Among 15 films that contain silicon, we look for one that reaches an ionisation energy of 7.88 eV, within 0.10 eV, calculating each candidate with PBE0@PBE in GPAW 26.7.0. A relaxation with PBE precedes these calculations and supplies the structures. For each candidate, the band gap is already known from earlier calculations:

| candidate | crystal structure | film | band gap (eV) |
|---|---|---|---|
| SiC(11-20) | wurtzite | 9.3 Å, H-capped | 4.496 |
| MgSiN2(11-20) | P3m1 | 9.3 Å | 3.727 |
| Si2P2O(010) | Cmc2_1 | 6.4 Å | 2.549 |
| SiGeO4(100) | Cmmm | 9.2 Å | 4.851 |
| SnSiO4(010) | Cmmm | 9.8 Å | 3.615 |
| Si2GeN4(010) | P2_1/m | 6.0 Å | 3.559 |
| Si3Ge(11-20) | P3m1 | 15.6 Å, H-capped | 2.098 |
| HfSiO4(110) | F-43m | 8.7 Å | 3.233 |
| SiGe6(001) | C2/m | 9.2 Å, H-capped | 2.011 |
| SiSe2(110) | I-42d | 6.0 Å | 3.503 |
| NbSi2BiO8(100) | I-4m2 | 3.4 Å | 3.801 |
| Si5Se2O8(0001) | – | 9 Å, Se at the surface | 4.295 |
| SiGeN2O(100) | P2_1 | 19.3 Å | 5.165 |
| Si5Ge(11-20) | P3m1 | 7.8 Å, H-capped | 2.511 |
| Si5S2O8(0001) | – | 9 Å, S at the surface | 4.904 |

Earlier results for films that contain silicon show that those with a larger band gap mostly have a higher ionisation energy, and this guides the choice of the next candidate.

A first calculation for HfSiO4(110) yields 7.54 eV. The result lies below the target. We therefore turn to SiSe2(110), whose band gap of 3.503 eV is larger, and obtain 7.19 eV. Against the rule of thumb, SiSe2(110) takes us further from the target. The band gap does not decide the outcome alone. A larger band gap should raise the value, so we try NbSi2BiO8(100) (3.801 eV) and find 7.84 eV. That matches the target of 7.88 eV, and the search stops after three runs.